## Selecting from crystals that contain tin a crystal with a wanted mean nearest-neighbour distance

Which of these 15 crystals that contain tin reaches a mean nearest-neighbour distance of 3.108 Å, within 0.040 Å? Candidates are calculated singly with r2SCAN+D3(BJ)-ATM in the unnamed plane-wave code.

Each candidate's mean atomic mass is available from the start:

| candidate | mean atomic mass (u) |
|---|---|
| In2Sn (antifluorite) | 116.1 |
| ZnSn3O4 (P-1) | 60.7 |
| SnO2 (P4_2/mnm) | 50.2 |
| ZnSnAsP (R3m) | 72.5 |
| SiGeSn2O8 (I-4m2) | 38.8 |
| GeSn3S8 (I-42m) | 57.1 |
| Ag3Sn (Pmmn) | 110.6 |
| Hf3SnSe8 (P-3m1) | 107.2 |
| Cd2GeSnAs4 (I-4) | 89.5 |
| Sn2O3 (C2/m) | 57.1 |
| GeSnS4 (I4_1/a) | 53.3 |
| BaCaSn2O6 (I-42m) | 51.1 |
| Ba2TiSnO6 (Amm2) | 53.7 |
| HfSn2Se3S3 (P3m1) | 83.2 |
| CdCu3SiSnO8 (R3m) | 41.3 |

Earlier results for crystals that contain tin show that a higher mean atomic mass mostly goes with a larger mean nearest-neighbour distance. This guides the choice. Candidate 1 is HfSn2Se3S3, which gives 2.613 Å. Too low, so the next pick has a higher mean atomic mass: Ag3Sn, 110.6 u, giving 2.939 Å. Since the value is too low, In2Sn follows, its mean atomic mass being higher at 116.1 u. It yields 3.090 Å. The search ends here: this crystal is the one sought, after three runs.